Which pressure gives the wanted band gap for Mg5ZnO6 (Cmmm)

At which pressure does the band gap of Mg5ZnO6 (Cmmm) equal 2.907 eV, within 0.020 eV? Calculations with PBEsol in Quantum ESPRESSO 7.5 settle it. Settings are fixed in advance. They are 0, 4, 8 and 12 GPa, and runs are possible at these only.

The opening run uses 0 GPa. It yields 2.780 eV. No setting lies past the one used first. That first value was too low. The search can therefore move in one direction only. It moves to 4 GPa, which gives 2.912 eV. That is close enough to 2.907 eV. No further runs are needed. Between the runs, interpolation places exactly 2.907 eV at roughly 3.85 GPa.